### Identifying which of the crystals with the Heusler structure meets a set minimum optical phonon frequency

Among 10 crystals with the Heusler structure, a crystal with a minimum optical phonon frequency of 193.2 cm⁻¹, within 4.0 cm⁻¹, was sought. Candidates were calculated one after another using PBE in CP2K 2026.2. The following values of volume per atom, one per candidate, came from earlier calculations.

| candidate | volume per atom (Å³) |
|---|---|
| AlGaNi2 | 12.306 |
| TaNbMo2 | 16.918 |
| VAlFe2 | 11.617 |
| LiInAg2 | 18.358 |
| NbAlOs2 | 14.981 |
| TiNbRu2 | 15.443 |
| LiGa2Ir | 14.222 |
| Al2RhRu | 13.525 |
| IrWGe2 | 14.991 |
| NbWMo2 | 16.410 |

In earlier results for crystals with the Heusler structure, a lower minimum optical phonon frequency was mostly found where the volume per atom was larger. This trend guided the search.

The first candidate was LiGa2Ir, with a minimum optical phonon frequency of 135.6 cm⁻¹.

The value was too low. The search moved to a smaller volume per atom with VAlFe2 (11.617 Å³), which gave 235.6 cm⁻¹.

The last two results, joined by a straight line, suggested a volume per atom of about 12.722 Å³. The next run was therefore for AlGaNi2, at 12.306 Å³, and gave 148.9 cm⁻¹.

The search ended without a match. Based on the results so far and the rule that guided the search, the wanted crystal was expected to have a volume per atom between 11.617 Å³ and 12.306 Å³, but none of the untried candidates fell in that range. The closest result was that of VAlFe2, at 235.6 cm⁻¹.